Selection of crystals that contain zirconium by effective electron mass

Among 12 crystals that contain zirconium, one is sought whose effective electron mass equals 0.59 mₑ, to within 0.06 mₑ. Candidates are calculated one after another with PBEsol+U, using SIESTA 5.4.2. The calculations rest on crystal structures obtained beforehand by relaxation with PBEsol. Previous calculations have established the minimum direct gap of each candidate, and these values are summarized in the table.

| candidate | minimum direct gap (eV) |
|---|---|
| Sr2ZrPbO6 (Amm2) | 1.18 |
| Zr3GeO8 (P-43m) | 4.03 |
| ZrTiPb2O6 (Imm2) | 2.75 |
| ZrTiPb2O6 (Pmm2) | 2.56 |
| ZrHfPb2O6 (I4mm) | 2.54 |
| ZrHfO4 (Pc) | 4.11 |
| ZrHf2SiO8 (I-4m2) | 4.10 |
| ZrTiO4 (Pc) | 3.34 |
| Sr2ZrTiO6 (Amm2) | 3.35 |
| ZrTiPb2O6 (P4/mmm) | 2.16 |
| ZrSnO4 (Pc) | 3.04 |
| Sr2ZrSnO6 (Amm2) | 2.80 |

For crystals that contain zirconium, the minimum direct gap and the effective electron mass have been found to rise together in most cases, which informs the selection of the next candidate. The search begins with ZrHfPb2O6, for which the calculation gives 0.32 mₑ. As the result is too low, Sr2ZrSnO6 is chosen next, its minimum direct gap of 2.80 eV being larger. It produces 0.31 mₑ. The calculation for Sr2ZrSnO6 departs from the target rather than approaching it. This indicates that other factors besides the minimum direct gap play a part. The search goes on. As the result is too low, ZrTiO4 is chosen next, its minimum direct gap of 3.34 eV being larger. It produces 1.71 mₑ. According to a straight line through the two most recent results, the target corresponds to a minimum direct gap of about 2.91 eV. The candidate closest to this value is ZrSnO4, with 3.04 eV, and it produces 0.54 mₑ. The result matches the target of 0.59 mₑ, so this crystal is the one sought, found after four runs.